Zn2Ge2AsP3 (C2): pressure needed for a chosen change in volume per atom

This search looks for the pressure that brings the change in volume per atom of Zn2Ge2AsP3 (C2) to -3.7 %, within 0.2 %, using MACE-MPA-0 in MACE. Runs are possible only at 1.5, 3, 4.5 and 6 GPa.

First run at 6 GPa gives -6.4 %. Result too low at the extreme setting used first. Only one side is left to try, starting with 3 GPa: -3.6 %.

The search ends with this run, as the result lies within the tolerance. By interpolation between the runs, the setting for exactly -3.7 % is about 3.11 GPa.